The aim is to find which of 16 crystals of space group I4/mcm has a maximum zone-centre phonon frequency without LO shift of 625.48 cm⁻¹, within 40.00 cm⁻¹. The maximum zone-centre phonon frequency without LO shift is calculated for one candidate at a time with PBE in VASP.

Values of the volume per atom from earlier calculations are available for the candidates and are summarised below.

\begin{tabular}{lr}
\hline
candidate & volume per atom (Å³) \\
\hline
In2Ni & 19.143 \\
Na2Au & 25.669 \\
SrSnO3 & 13.765 \\
MgHg2N2 & 17.547 \\
InS & 26.394 \\
ZnIn2 & 23.277 \\
AlGaO3 & 9.755 \\
SrZrO3 & 14.207 \\
CdPbSe2 & 25.927 \\
Ta2Ir & 17.614 \\
ScAlO3 & 9.620 \\
AlInO3 & 10.267 \\
Ta2Ag & 18.278 \\
LaLuO3 & 14.647 \\
InSe & 29.048 \\
KCuH3 & 12.186 \\
\hline
\end{tabular}

The choice was guided by earlier results for crystals of space group I4/mcm, in which a larger volume per atom mostly comes with a lower maximum zone-centre phonon frequency without LO shift.

The first candidate is In2Ni, with a maximum zone-centre phonon frequency without LO shift of 187.17 cm⁻¹.

Too low a value calls for a smaller volume per atom. The next candidate, KCuH3 with 12.186 Å³, gives 1536.63 cm⁻¹.

From the last two results, a linear estimate gives roughly 16.883 Å³ for the volume per atom. The candidate left that comes nearest is MgHg2N2 (17.547 Å³). It gives 601.55 cm⁻¹.

Since the result agrees with 625.48 cm⁻¹, this crystal is the one that was looked for.